We searched for the thickness of a film with (10-10) faces that gave InP (wurtzite) an ionisation energy of 5.555 eV, within 0.006 eV. The calculations used HSE06@PBE in GPAW 26.7.0. The crystal structures had been relaxed with PBE before these calculations. The available settings were 3.6, 7.3, 10.9 and 14.6 Å. No others could be used.

We started at 7.3 Å. The result was 5.605 eV. The value lay above the target. One run could not tell us which way to move. At 3.6 Å, we got 5.736 eV.

We had gone the wrong way. We turned back and ran at 14.6 Å. It gave 5.537 eV. The runs at 7.3 Å and 14.6 Å bracketed the target. The next run was at 10.9 Å, in between. It gave 5.552 eV. This lay within the tolerance of the target, so we stopped.